**Determination of the thickness of a film with (11-20) faces at which Mg2Zn2SeS3 (P3m1) attains a target minimum direct gap**

To locate the thickness of a film with (11-20) faces giving a minimum direct gap of 3.602 eV (within 0.030 eV) for Mg2Zn2SeS3 (P3m1), a series of r2SCAN calculations was run in the unnamed code. The grid of settings comprised 3.9, 5.9, 7.9 and 9.9 Å only.

A first calculation was made at 7.9 Å and gave 3.170 eV. A second run was needed to determine the direction, because the value was too low. At 9.9 Å it gave 3.026 eV. The direction was therefore reversed, and the run at 5.9 Å gave 3.180 eV. The last step had moved in the right direction but not far enough, so the next run was made further on, at 3.9 Å. It gave 3.599 eV. This was within the tolerance, and the search ended.